For Y2Cl3 (C2/m), we vary the biaxial strain in the (001) plane and calculate the volume per atom with PBE in GPAW until it meets 28.262 Å³, within 0.100 Å³. We can run calculations only at 0, +1.2, +2.4 and +3.6 %.

Starting at 0 %, the calculation gives 27.056 Å³. The current result is too low, and stretching a crystal usually gives it more volume. The next run therefore uses +2.4 % and yields 28.074 Å³.

The last step moved in the right direction but not far enough, so the next run goes further, to +3.6 %. It gives 28.581 Å³. The search ends without a match. +2.4 % and +3.6 % are adjacent settings whose results enclose the target of 28.262 Å³, but neither lies within the tolerance. The best result comes from +2.4 %, which gives 28.074 Å³. Interpolating linearly, the target corresponds to about +2.8 %.